The question now is which of 14 crystals of space group R3m has a volume per atom of 10.2 Å³, to within 0.8 Å³. I calculate the volume per atom with PBE in VASP, one candidate at a time. The following table gives the mean atomic mass of the candidates, which is known beforehand.

```
candidate	mean atomic mass (u)
MgFe4NiO8	31.03
BeCdTeSe	82.00
Mg2AsBr	50.86
AlAsPN	36.72
Y2Ni3AsCl	66.32
Ga5As4N	66.23
ZrTi2Cr2N5	36.10
Ni3PtSn4	105.75
ZnHg6Te6Se	150.96
Zr3MnFe8	64.61
Ga4InSb5	100.25
B4As3N	35.25
HgGeBiAs	139.28
ScMn4Ni5Sn5	76.78
```

Earlier results tell me that, for crystals of space group R3m, the volume per atom mostly follows the mean atomic mass. This guides which candidate I try next.

For ZnHg6Te6Se, the first candidate, I find 34.9 Å³. The result is too high. The next candidate should have a lower mean atomic mass, so I take ZrTi2Cr2N5, with 36.10 u, and obtain 9.8 Å³. That is within the tolerance, so this is the crystal I was looking for.